Calculations with PBE in Quantum ESPRESSO 7.5 are used to locate the biaxial strain in the (110) plane at which KNbO3 (cubic perovskite) has a mean nearest-neighbour distance of 2.1575 Å, within 0.0020 Å. Calculations are available only at -2.25, -1.5, -0.75 and 0 %.

The first run, at 0 %, gives 2.1793 Å.

It is known that stretching a crystal usually moves its atoms apart. Given a result that is too high, the search continued with −0.75 %, which gave 2.1680 Å.

A linear estimate from the last two runs places the target near −1.45 %. The closest setting that can be used is −1.5 %, and it yields 2.1567 Å.

The value falls within the tolerance, which ends the search after three runs.